The aim was a mean nearest-neighbour distance of 2.650 Å for Rh (fcc), to within 0.001 Å, by adjusting the pressure. The calculations used PBEsol in Quantum ESPRESSO. Please keep in mind that only 0, 3, 6 and 9 GPa can be computed. Intermediate settings are not accessible.

At 3 GPa, the calculation gives 2.666 Å. Because pressure usually brings the atoms closer together, and the current value is too high, the appropriate next step is 9 GPa. The run there gives 2.650 Å. The result is within the tolerance, which ends the search after two runs.